Target: a mean nearest-neighbour distance of 1.664 Å for Si2N2O (Cmc2_1), within 0.001 Å. Setting: biaxial strain in the (010) plane. Method: PBEsol in VASP. The available settings are limited to -3.6, -2.4, -1.2 and 0 %.

The first run, at 0 %, gives 1.671 Å. The value so far is too high. Since stretching a crystal usually moves its atoms apart, the next run uses −2.4 %, which gives 1.659 Å. Using a straight line through the two latest runs, the estimate is about −1.4 %. The nearest setting available is −1.2 %. Result: 1.664 Å. That is within tolerance of the target, so the search stops here after three runs.